## Finding the share of Te replaced by Se at which CdTe (zinc blende) reaches a set lattice parameter a

For CdTe (zinc blende), the share of Te replaced by Se is sought that brings the lattice parameter a to 6.54 Å, within 0.02 Å, using PBE calculations in SIESTA 5.4.2. Only the settings 0, 25, 50, 75 and 100 % can be computed.

The first run, at 100 %, gives 6.23 Å. An extreme setting was tried first and returned a value below the target. The search continues on the one side left, with 50 %, which gives 6.44 Å. A straight line through the last two runs reaches the target at about 26 %. The nearest available setting, 25 %, gives 6.55 Å. That result meets the target of 6.54 Å within the tolerance. The search stops after three runs.